Matching a wanted exciton binding energy within crystals of three elements

The goal is an exciton binding energy of 0.367 eV, within 0.060 eV, found among 14 crystals of three elements. The exciton binding energy of each candidate is calculated in turn with G0W0+BSE in VASP. Relaxation of the structures was done separately, with r2SCAN.

For reference, the table below gives the energy of the first bright exciton of the candidates, taken from earlier calculations.

| candidate | first bright exciton (eV) |
|---|---|
| ScAl3N4 (P3m1) | 3.98 |
| CaMoO4 (I4_1/a) | 4.61 |
| TiGe3O8 (P-4m2) | 5.64 |
| RbReO4 (I4_1/a) | 4.42 |
| TiSnS4 (I-4) | 2.55 |
| ZrSnS4 (I-4) | 2.85 |
| LiAlO2 (I4_1/amd) | 8.93 |
| SbNO (Cc) | 2.67 |
| TiZnO3 (R-3) | 4.88 |
| LiTaO3 (R3c) | 5.17 |
| CaWO4 (I4_1/a) | 4.98 |
| SrBi2O6 (P-31m) | 2.66 |
| SrWO4 (I4_1/a) | 5.66 |
| LiYS2 (I-42d) | 4.34 |

The choice is guided by earlier results for crystals of three elements. There, crystals with a higher energy of the first bright exciton mostly had a larger exciton binding energy.

First up is LiYS2, with an exciton binding energy of 0.595 eV. That is too high, so next is a crystal with a lower energy of the first bright exciton. This is ScAl3N4, at 3.98 eV, and it gives 0.449 eV. Since the result is too high, we turn to ZrSnS4, which has a lower energy of the first bright exciton (2.85 eV). It gives 0.409 eV. Found it after three runs. The search ends.